Which of the crystals of space group P-6m2 comes closest to the target elastic constant C44

Which of 10 crystals of space group P-6m2 has an elastic constant C44 of 123 GPa, within 5 GPa? To answer this, we calculated the elastic constant C44 of the candidates one at a time, with PET-OMAD-S in UPET. Previous calculations provide the formation energy for all candidates, which are summarised in the table that follows.

\begin{tabular}{lr}
\hline
candidate & formation energy (eV/atom) \\
\hline
BaLiAs & -0.951 \\
Sc2Zn2P2C & -0.534 \\
In2SbP3 & 0.114 \\
Nb2SiC & -0.406 \\
Zr5MoN6 & -1.653 \\
Ti4ZnSnN2 & -1.209 \\
Ba2Cu2SbP & -0.683 \\
Ti6InPb & -0.151 \\
Mg6GaSb & -0.118 \\
Zr3WN4 & -1.498 \\
\hline
\end{tabular}

Among crystals of space group P-6m2, a higher formation energy has generally gone together with a lower elastic constant C44 in earlier results, so the search was steered accordingly.

For Ba2Cu2SbP, the first candidate, the elastic constant C44 turned out to be 30 GPa. Since the value lay below the target, the next candidate was Zr5MoN6, which has a lower formation energy of -1.653 eV/atom, and its calculation returned 125 GPa. With this result the sought crystal had been found, and no further candidates were examined.